Which biaxial strain in the (111) plane gives AlN (rock salt) a volume per atom of 7.90 Å³, to within 0.03 Å³? r2SCAN runs in VASP settle this. Runs are possible only at the following settings: -2, -1, 0, +1 and +2 %.

The search starts at 0 %, which gives 8.21 Å³. So far the value is too high, and stretching a crystal usually gives it more volume. Hence the next run uses -2 %. Result: 7.91 Å³. That is within the tolerance. The search stops here, after two runs.